A wanted lattice parameter a sought among crystals of space group P-4m2

A lattice parameter a of 3.9370 Å, to within 0.0300 Å, is the aim of a search among 15 crystals of space group P-4m2. Candidates are calculated one at a time with SCAN in GPAW. Each candidate is listed below with its mean atomic mass, known in advance.

```
candidate   mean atomic mass (u)
GaAlP2                      39.7
Si3C                        24.1
GaAlN2                      31.2
GaAlAs2                     61.6
LaNbO4                      49.3
LuNbO4                      55.3
GaAlSb2                     85.1
Al2SbAs                     62.7
CdZnS2                      60.5
AlGa2InAs4                  72.6
Al2BiAs                     84.5
B2SbAs                      54.6
Al2Ga2As3P                  56.1
Si3Sn                       50.7
AlGa2InP4                   50.6
```

Among crystals of space group P-4m2, a larger lattice parameter a is mostly seen where the mean atomic mass is higher, according to earlier results. This guides the selection.

As the first candidate, GaAlSb2 is calculated, and its lattice parameter a comes out as 4.3362 Å.

This is too high, so a crystal with a lower mean atomic mass is taken next: Al2SbAs, with 62.7 u. It gives 4.1798 Å.

From a linear estimate through the last two results, the target corresponds to a mean atomic mass of about 27.9 u. The closest remaining candidate is GaAlN2, with 31.2 u, which yields 3.1543 Å.

A straight line through the last two results places the target at a mean atomic mass of about 55.2 u. Of the remaining candidates, LuNbO4 comes nearest (55.3 u) and gives 3.5343 Å.

As the value is too low, GaAlAs2 is calculated next, its mean atomic mass being higher at 61.6 u. The result is 4.0157 Å.

Linear estimation from the last two results gives a mean atomic mass of about 60.6 u. The nearest remaining candidate, CdZnS2 (60.5 u), is calculated and gives 3.9397 Å.

This crystal matches the target of 3.9370 Å, and the search is stopped.